Which of 12 crystals of three elements has a formation energy of -1.552 eV/atom, within 0.100 eV/atom, is determined with PBEsol in GPAW, the formation energy being calculated for one candidate at a time. The mean nearest-neighbour distance of each candidate is known from earlier calculations and is listed below.

| candidate | structure | mean nearest-neighbour distance (Å) |
|---|---|---|
| CuAu3Sn4 | P-3m1 | 2.7197 |
| ScTaB2 | Pmn2_1 | 2.1387 |
| Au3Bi2Sb | P3m1 | 2.7123 |
| ScPt3B | Pm-3m | 2.2779 |
| YScO3 | R3 | 2.1164 |
| TaNbO5 | Pmn2_1 | 1.8709 |
| NiPdSn2 | P2_1/m | 2.5661 |
| Ge2SnTe3 | Immm | 2.9597 |
| BaCa3O | Pm-3m | 2.8535 |
| MgFeO2 | P4/mmm | 1.9867 |
| Co3Si2Ge | Cmmm | 2.3844 |
| PbSO3 | P2_1/m | 1.7510 |

Among crystals of three elements, a higher formation energy is mostly seen where the mean nearest-neighbour distance is larger, according to earlier results. This guides the selection.

For BaCa3O, taken first, the formation energy is found to be -0.811 eV/atom.

Since the target has been exceeded, NiPdSn2 is chosen for its smaller mean nearest-neighbour distance of 2.5661 Å, and it gives -0.409 eV/atom.

For NiPdSn2, the value departs from the target against expectation. Evidently more than the mean nearest-neighbour distance matters, and further candidates are calculated. As the value is too high, ScTaB2 is calculated next, its mean nearest-neighbour distance being smaller at 2.1387 Å. The result is -0.681 eV/atom.

The value lies above the target. The next candidate, TaNbO5, has a smaller mean nearest-neighbour distance (1.8709 Å) and yields -2.789 eV/atom.

The last two results, joined by a straight line, suggest a mean nearest-neighbour distance of about 2.0280 Å. Among those left, MgFeO2 (1.9867 Å) is closest, and it gives -1.609 eV/atom.

The crystal sought is thus found after five runs.